# Searching point defects in crystals that contain nitrogen for a target defect formation energy

Out of 14 point defects in crystals that contain nitrogen, we want one whose defect formation energy comes to 8.316 eV, with a tolerance of 0.500 eV. The defect formation energy is computed with PBEsol in VASP, one candidate after another. The table below lists the outward shift of the neighbours of each candidate, taken from earlier calculations.

```json
[
  {"candidate": "Sc5Al3N8", "crystal structure": "P-6m2", "defect": "N vacancy (site 2 of 5), cell of 47 atoms", "mean outward shift of neighbours (Å)": 0.037},
  {"candidate": "Si5GeN8", "crystal structure": "Pm", "defect": "Si vacancy (site 1 of 5), cell of 27 atoms", "mean outward shift of neighbours (Å)": 0.103},
  {"candidate": "SiGe5N8", "crystal structure": "Pm", "defect": "Ge vacancy (site 1 of 5), cell of 27 atoms", "mean outward shift of neighbours (Å)": 0.010},
  {"candidate": "YSc2InN4", "crystal structure": "I-4m2", "defect": "Sc-on-In antisite, cell of 32 atoms", "mean outward shift of neighbours (Å)": -0.068},
  {"candidate": "Ga2InN3", "crystal structure": "I-4m2", "defect": "In vacancy, cell of 29 atoms", "mean outward shift of neighbours (Å)": 0.084},
  {"candidate": "Sc3InN4", "crystal structure": "I4/mmm", "defect": "In-on-Sc antisite (site 2 of 2), cell of 32 atoms", "mean outward shift of neighbours (Å)": 0.050},
  {"candidate": "TaN", "crystal structure": "WC type", "defect": "N vacancy, −1% biaxial strain in the (0001) plane, cell of 35 atoms", "mean outward shift of neighbours (Å)": 0.006},
  {"candidate": "YScAl2N4", "crystal structure": "R-3m", "defect": "Al vacancy, cell of 31 atoms", "mean outward shift of neighbours (Å)": 0.125},
  {"candidate": "B4AsN3", "crystal structure": "Pmm2", "defect": "As vacancy, cell of 31 atoms", "mean outward shift of neighbours (Å)": -0.126},
  {"candidate": "GaInN2", "crystal structure": "P3m1", "defect": "N vacancy (next to 1 Ga and 3 In), cell of 35 atoms", "mean outward shift of neighbours (Å)": -0.081},
  {"candidate": "AlGaAsN", "crystal structure": "R3m", "defect": "As-on-N antisite, cell of 28 atoms", "mean outward shift of neighbours (Å)": 0.464},
  {"candidate": "Al4GaN5", "crystal structure": "R3m", "defect": "Al-on-Ga antisite, cell of 40 atoms", "mean outward shift of neighbours (Å)": -0.044},
  {"candidate": "Ti2CN", "crystal structure": "Pmmn", "defect": "C-on-N antisite, cell of 32 atoms", "mean outward shift of neighbours (Å)": -0.008},
  {"candidate": "Zr2Hf2N3", "crystal structure": "R3m", "defect": "N vacancy (site 3 of 3), cell of 27 atoms", "mean outward shift of neighbours (Å)": 0.037}
]
```

Earlier results for point defects in crystals that contain nitrogen show that those with a larger outward shift of the neighbours mostly have a higher defect formation energy. We use this to guide the choice.

1. First we calculate the In vacancy in Ga2InN3 and get 5.803 eV.
2. Too low. We pick the Al vacancy in YScAl2N4, whose outward shift of the neighbours is larger at 0.125 Å, and obtain 8.160 eV.

This is the one we were looking for, found after two runs.